Calculations with rev-vdW-DF2 in VASP 6.6.1 are used to determine the biaxial strain in the (11-20) plane at which the in-plane stress of Mo2Sn2Se7S (P3m1) equals -1.303 GPa, within 0.100 GPa. Calculations are available only at the following settings: -1.6, -0.8, +0.8 and +1.6 %.

Run 1 is made at +0.8 % and gives 0.619 GPa. It is known that more stretching needs more tensile stress. As the value was too high, the search moved to -0.8 %, and the result was -0.670 GPa.

From a straight line through the two latest runs, the target lies at about -1.59 %. The nearest setting available is -1.6 %. It gives -1.306 GPa. The deviation from the target is within the tolerance. The search therefore ends.